For ZrSiO4 (P2/c), which pressure gives a lattice parameter a of 5.2647 Å? A result within 0.0010 Å counts. We find out with PET-MAD-S 1.6 in UPET. Only a fixed set of settings can be run: 0, 1.5, 3 and 6 GPa.

The first run, at 0 GPa, gives 5.2790 Å.

With the value too high, we look to what we know: pressure usually shortens the lattice parameters. This points to 1.5 GPa, which gives 5.2721 Å.

From the last two runs, a linear estimate puts the target at about 3.1 GPa. We take 3 GPa, the closest available. It gives 5.2653 Å.

That falls within the tolerance. We are done after three runs.

Below is a list of every run just described, kept in the order they were carried out.

```
pressure (GPa)   a (Å)
0               5.2790
1.5             5.2721
3               5.2653
```